The aim of this search is to find the biaxial strain in the (001) plane at which the strain normal to the plane of Pt2NCl (P-4m2) reaches 0.742 %, within 0.200 %. Each run is a PET-OMat-S calculation in UPET. Runs are available only at the following settings: -1.6, -0.8, +0.8 and +1.6 %.

The starting point is +1.6 %, and the result there is -1.579 %.

The current result is too low. Since a crystal that is stretched in a plane usually gets thinner across it, the next setting is chosen on the side that corrects this, which is -0.8 %. It gives 0.761 %.

The search is complete after two runs, because this value is within the tolerance.

If the results are interpolated, the setting for exactly 0.742 % comes out at about -0.781 %.